I look for a density of 7.0 g/cm³, within 0.3 g/cm³, among 12 crystals of space group Imm2. Each candidate is calculated separately with LDA in GPAW 26.7.0. The mean atomic mass of each candidate is already known:

| candidate | mean atomic mass (u) |
|---|---|
| AlIn2Sb3 | 104 |
| HfTaNbC3 | 81 |
| SiSn | 73 |
| MgSc2ZnAl2O8 | 26 |
| GeSb2Te3Se | 111 |
| Ga4PN3 | 44 |
| TaNbBi2 | 173 |
| Al3Sb2P | 59 |
| Si3GeSn2 | 66 |
| SrCuPbO3 | 68 |
| ZnCdHgTe3 | 127 |
| Al2InAsP2 | 51 |

Earlier results for crystals of space group Imm2 show that those with a higher mean atomic mass mostly have a higher density. I use this to choose candidates.

Starting with Al3Sb2P: 3.9 g/cm³. That is below the target. Next is AlIn2Sb3, with a higher mean atomic mass of 104 u. Result: 5.5 g/cm³. Too low a result was obtained, and the next candidate, ZnCdHgTe3, was picked for its higher mean atomic mass of 127 u. Its result is 6.9 g/cm³. That is the crystal sought. I needed three runs to find it.